There are 13 crystals of space group Cmcm to choose from, and the goal is a mean nearest-neighbour distance of 2.743 Å within 0.030 Å. Candidates are calculated in turn with MACE-MPA-0 in MACE 0.3.16. For each candidate the mean atomic mass is already available, as listed here.

```
candidate  mean atomic mass (u)
MgAl2O4                    20.3
SrLuCuS3                   70.4
CuSe                       71.3
LiZnF3                     25.9
CeGdCuO4                   60.7
VNiO3                      31.5
MoSiGe                     65.6
Ti3O5                      27.9
Al6Re                      49.7
ZrGa2                      76.9
ZrNi                       75.0
LaNbAl2O7                  36.2
TaNbO5                     50.6
```

In earlier results for crystals of space group Cmcm, the mean atomic mass and the mean nearest-neighbour distance mostly rise together. A higher mean atomic mass therefore points to a larger mean nearest-neighbour distance, and that guides the choice.

I started with Al6Re and got a mean nearest-neighbour distance of 2.575 Å.

The result is below the target, so I moved to a crystal with a higher mean atomic mass, namely MoSiGe at 65.6 u. It gives 2.625 Å.

The last result lies below the target. Going to a higher mean atomic mass, the choice is CuSe with 71.3 u, giving 2.402 Å.

Against the rule of thumb, CuSe took the value further from the target. Clearly the mean atomic mass does not decide everything, and the search continues. Since the value falls short, a candidate with a higher mean atomic mass comes next. That is ZrGa2 (76.9 u), which gives 2.762 Å.

With this result inside the tolerance, the search is complete after four runs.